# Strain along [010] under uniaxial stress needed for a given density in TiPt3Si3Ge (Pm)

This search varies the strain along [010] under uniaxial stress for TiPt3Si3Ge (Pm). The target is a density of 10.628 g/cm³, give or take 0.006 g/cm³. The calculations use PBEsol in VASP 6.6.1. The settings available for runs are -2, -1, 0, +1 and +2 %, and no others.

The first run, at −2 %, gives 10.726 g/cm³. The value so far is too high. We know that stretching a crystal usually lowers its density. This points to 0 % as the next setting. It gives 10.664 g/cm³.

By a linear estimate, the target lies at about +1.2 %. The next run is at +1 %, the nearest available setting. It yields 10.632 g/cm³. The tolerance is met, so the search ends. It took three runs in total.